The minimum direct gap of Ga5As4P (R3m) is to reach 0.517 eV within 0.020 eV. The biaxial strain in the (0001) plane needed is found by calculations with r2SCAN+D3(BJ) in VASP. Structures were relaxed beforehand with PBE. Only the settings -1, 0, +1 and +2 % are available for runs.

First run at 0 % gives 0.811 eV. The value is too high, and the direction is not yet known. A second run at +2 % gives 0.510 eV. That matches 0.517 eV within tolerance, and the search stops here, after two runs. Interpolating between runs gives about +1.95 % for exactly 0.517 eV.